The question is which pressure brings the lattice parameter a of Ti2PN (P4/mmm) to 3.214 Å, within 0.003 Å. Calculations with MACE-MPA-0 in MACE answer it. The set of possible settings is limited to 0, 3, 6, 9 and 12 GPa.

Starting at 0 GPa yields 3.261 Å.
So far the result is too high. Since pressure usually shortens the lattice parameters, the next setting is 3 GPa. It gave 3.247 Å.
A straight line through the last two runs reaches the target near 10.1 GPa. The nearest available setting is 9 GPa. It gives 3.219 Å.
Right direction, too small a step. The next setting is 12 GPa. It yields 3.206 Å.
The search finds no suitable setting. 9 GPa and 12 GPa are adjacent, and 3.214 Å lies between their results. Both miss the tolerance. The best of the two is 9 GPa, at 3.219 Å. A linear estimate places the target at about 10.2 GPa.

The runs are collected below. They are listed in the order they were carried out.

| pressure (GPa) | a (Å) |
|---|---|
| 0 | 3.261 |
| 3 | 3.247 |
| 9 | 3.219 |
| 12 | 3.206 |